We ask at which share of I replaced by Cl the band gap of KI (rock salt) reaches 7.366 eV within 0.090 eV, and answer this with PBE0 calculations in PySCF. The structures come from a prior relaxation with PBEsol. We compute this quantity only at 0, 25, 50, 75 and 100 %.

Starting at 0 %, we obtain a value of 5.664 eV. The search starts at one end of the range, where the value turns out too low. The remaining settings all lie on one side, and the run with 50 % returns 6.094 eV. This moves toward the target without reaching it. A further step to 75 % gives 6.507 eV. Moving further, to 100 %, gives 7.366 eV, as the previous step went the right way but stopped short of the target. This result lies within the tolerance, and the search ends.